Which of 15 crystals that contain germanium has a minimum direct gap of 1.597 eV, within 0.100 eV? Candidates are calculated one after another with LDA in VASP 6.6.1. Earlier calculations give the following values of mean nearest-neighbour distance for the candidates.

```
candidate	structure	mean nearest-neighbour distance (Å)
SiGe9	Imm2	2.43
SiGeO4	I4_1md	1.78
Si4GeSn5	Imm2	2.52
HfTiGe2O8	I-4m2	1.80
GeSe2	P3_221	2.38
GeO2	I4_1/amd	1.87
Si14GeSn	P-42m	2.36
SiGe3O8	Immm	1.82
Hf5GeN8	I-4	1.97
Ge2SnTe2Se	P3m1	2.83
AlGeTe3	P-31m	2.59
Mg2TiGeO6	R3	1.89
HfSi4GeN8	R3m	1.85
HfGeO4	Pc	1.86
Si2GeO6	C2	1.63
```

The choice is guided by a trend seen in earlier results for crystals that contain germanium: as the mean nearest-neighbour distance rises, the minimum direct gap mostly falls. A minimum direct gap of 0.200 eV is obtained for Si14GeSn, the first candidate. Too low. A smaller mean nearest-neighbour distance is chosen next, that of Hf5GeN8 (1.97 Å), which yields 1.616 eV. This matches 1.597 eV within the tolerance, so the search is concluded with this crystal.